Among 17 crystals that contain carbon, the search looks for a mean nearest-neighbour distance of 1.9081 Å, within 0.0200 Å. Each candidate receives its own calculation with PET-OMat-S in UPET 0.3.1.

For every candidate, the mean atomic mass is already known and appears in the table.

| candidate | structure | mean atomic mass (u) |
|---|---|---|
| MoC | rock salt | 54 |
| Sn2C | antifluorite | 83 |
| Zr3TaC4 | Pm-3m | 63 |
| Ti3SnC2 | P6_3/mmc | 48 |
| ScTaInC | P-6m2 | 88 |
| Mo2AlC | P6_3/mmc | 58 |
| Ta2NbSiC2 | I4mm | 84 |
| Si8GeSnC10 | C222 | 27 |
| Mg2CoNi4RhC2 | I4/mmm | 47 |
| Ta2NbMoC3 | Pm | 84 |
| Si2PbC3 | P3m1 | 50 |
| Ti4Ta2CN | P-3m1 | 72 |
| Ta5Cr3Al2C6 | P3m1 | 74 |
| Hf3Nb3C2N4 | Cm | 75 |
| Si4Ge2Sn3C5 | Cm | 48 |
| Ge6SnC | P3m1 | 71 |
| TaWSiC | Pmm2 | 101 |

For crystals that contain carbon, earlier results link a higher mean atomic mass to a larger mean nearest-neighbour distance in most cases. The choice of the next candidate follows this trend.

The search starts with Sn2C, whose mean nearest-neighbour distance comes out at 2.7501 Å. Since the value lies above the target, the search picks Si8GeSnC10, whose mean atomic mass of 27 u is lower. It gives 1.9175 Å. With this match, the search concludes after two runs.